The goal is to find, among 12 crystals that contain arsenic, one with a volume per atom of 17.745 Å³ to within 0.700 Å³. We compute the volume per atom candidate by candidate, using optB88-vdW in CP2K. Here is the mean atomic mass of each candidate, which is already known:

```json
[
  {"candidate": "Al5As4P", "structure": "Imm2", "mean atomic mass (u)": 46.6},
  {"candidate": "AlGa4SbAs4", "structure": "Cm", "mean atomic mass (u)": 72.7},
  {"candidate": "Ge2BiAsTe5", "structure": "P3m1", "mean atomic mass (u)": 118.6},
  {"candidate": "Ga5SbAsP3", "structure": "P1", "mean atomic mass (u)": 63.8},
  {"candidate": "SrPbAsI", "structure": "R3m", "mean atomic mass (u)": 124.2},
  {"candidate": "Al2SbAs", "structure": "P-4m2", "mean atomic mass (u)": 62.7},
  {"candidate": "CaAsP2", "structure": "C2/m", "mean atomic mass (u)": 44.2},
  {"candidate": "Al6GaAs6P", "structure": "R3m", "mean atomic mass (u)": 50.9},
  {"candidate": "AlBAsN", "structure": "Cm", "mean atomic mass (u)": 31.7},
  {"candidate": "BAs", "structure": "zinc blende", "mean atomic mass (u)": 42.9},
  {"candidate": "Al3InAs2P2", "structure": "P3m1", "mean atomic mass (u)": 50.9},
  {"candidate": "TaWAs2Cl2", "structure": "P-6m2", "mean atomic mass (u)": 97.6}
]
```

Here is what guides the choice: among crystals that contain arsenic, a higher mean atomic mass mostly goes with a larger volume per atom, going by earlier results.

The first candidate is SrPbAsI, and it gives 35.895 Å³.

The value is too high. A crystal with a lower mean atomic mass is taken next, BAs (42.9 u), and gives 14.100 Å³.

The result lies below the target. The next candidate therefore has a higher mean atomic mass, namely Al2SbAs at 62.7 u, and gives 26.810 Å³.

Taking a straight line through the last two results, the target lands at a mean atomic mass near 48.6 u, so we try Al5As4P, at 46.6 u, and get 22.985 Å³.

The result exceeds the target, and the search turns to a lower mean atomic mass. The choice is CaAsP2, at 44.2 u, which yields 21.587 Å³.

Between 42.9 u and 44.2 u: that's the mean atomic mass the wanted crystal should have, judging by the results and the rule we followed. Unfortunately, none of the untried candidates has a mean atomic mass in that interval, so there's nothing left to pick. Of the five runs we made, the one that got nearest was for BAs, at 14.100 Å³.